## Finding the biaxial strain in the (0001) plane at which La3Ag3Si2Ge (P-6) reaches a set density

This search varies the biaxial strain in the (0001) plane for La3Ag3Si2Ge (P-6). The target density is 7.351 g/cm³, within 0.008 g/cm³. Each run is a calculation with PBEsol in VASP 6.6.1. Runs are possible only at -1, -0.5, 0, +0.5 and +1 %.

At 0 %, the first run gives 7.274 g/cm³. The value so far is too low. Since stretching a crystal usually lowers its density, the next setting is -0.5 %. It gives 7.314 g/cm³. From the last two runs, a straight line puts the target at about -0.96 %. At -1 %, the closest setting, the run gives 7.353 g/cm³. This lies within the tolerance. The search is complete after three runs.